The aim is to locate the strain along [100] under uniaxial stress for which Pb2O3 (P2_1/c) has a density of 10.006 g/cm³, accurate to 0.008 g/cm³, and GPAW calculations at the PBEsol level serve this purpose. It should be kept in mind that the available settings are limited to 0, +1.2, +2.4 and +3.6 %.

Starting at +2.4 %, one obtains 9.890 g/cm³.

The result so far was too low, and since stretching a crystal usually lowers its density, the next run used 0 %, which gave 10.003 g/cm³.

As this result falls within the tolerance around the target of 10.006 g/cm³, the search stopped at this point.